Mg2Zn3CdO6 (R3): adjusting strain along [0001] under uniaxial stress to reach a given minimum direct gap

I ask at which strain along [0001] under uniaxial stress the minimum direct gap of Mg2Zn3CdO6 (R3) reaches 2.725 eV, within 0.004 eV, and answer it with HSE03 calculations in the unnamed code. The structures used here had been relaxed beforehand with PBEsol, not with the method of the calculations themselves. For this question I am restricted to runs at -1.2, 0, +1.2 and +2.4 %.

I start at 0 % and obtain 2.710 eV. Too low. To find the direction I need a second point, and at +1.2 % I obtain 2.676 eV. Since the last step led away from the target, the next run is at -1.2 %, on the other side. It gives 2.725 eV. This result lies close enough to 2.725 eV, and the search ends after three runs.